The task is to find one of 9 crystals with the wurtzite structure whose minimum direct gap is 3.354 eV, within 0.100 eV. The minimum direct gap is obtained from calculations with WC in FLEUR, made for a single candidate at a time. Before these calculations were made, the structures had been relaxed with a different method, PBEsol.

The table below lists the mean atomic mass, already known, for each of the candidates.

```
candidate  mean atomic mass (u)
LiCl                      21.20
CdS                       72.23
GaP                       50.35
AgCl                      71.66
BeTe                      68.31
MgS                       28.18
AgBr                      93.89
AgI                      117.39
InP                       72.90
```

Earlier results for crystals with the wurtzite structure show that those with a higher mean atomic mass mostly have a smaller minimum direct gap. This guides the choice among the candidates.

1. Taking AgBr as the first candidate, we obtain a minimum direct gap of 0.905 eV.
2. To raise the result, a crystal with a lower mean atomic mass is chosen, namely GaP at 50.35 u, and it yields 1.282 eV.
3. As the last result is too low, we move to LiCl, whose mean atomic mass is lower at 21.20 u, and obtain 5.880 eV.
4. A linear estimate through the last two points gives a mean atomic mass of about 37.21 u for the target. The remaining candidate closest to this is MgS, with 28.18 u, and the calculation gives 3.303 eV.

The value lies within the tolerance, so this is the crystal the search was meant to find.